**Screening crystals of space group Pm that contain nitrogen for a target effective hole mass**

I have 10 crystals of space group Pm that contain nitrogen to choose from, and I want one with an effective hole mass of 0.405 mₑ within 0.040 mₑ. I compute the effective hole mass for one candidate at a time, with PBE in CP2K.

Before choosing, I collected the minimum direct gap of each candidate from earlier calculations, as shown in the following table.

| candidate | minimum direct gap (eV) |
|---|---|
| Ga2InBN4 | 1.223 |
| Si3GeSn2N8 | 2.026 |
| Sc2AlGaN4 | 2.663 |
| AlGa2BN4 | 2.750 |
| ScGa3In4N8 | 0.437 |
| ZnAl2SiN4 | 2.404 |
| AlIn2BN4 | 0.743 |
| ZnAl2GeN4 | 1.406 |
| YGa2BN4 | 1.939 |
| ZnAl2SnN4 | 0.837 |

Among crystals of space group Pm that contain nitrogen, earlier results show that a larger minimum direct gap mostly goes with a larger effective hole mass. I let this guide which candidate to try.

Starting with AlGa2BN4, I get 0.582 mₑ for the effective hole mass. The value is above the target. I therefore chose Sc2AlGaN4, with its smaller minimum direct gap of 2.663 eV, and got 1.695 mₑ. Against the rule of thumb, Sc2AlGaN4 took the result further from the target. The minimum direct gap is clearly not the only factor, and the search goes on. Since the result is too high, I moved to ScGa3In4N8, whose minimum direct gap is smaller at 0.437 eV. The result is 0.259 mₑ. Drawing a straight line through the two latest results suggests a minimum direct gap of roughly 0.663 eV. The closest remaining crystal is AlIn2BN4, at 0.743 eV, which yields 0.382 mₑ. This crystal meets the target of 0.405 mₑ, and I stopped the search here.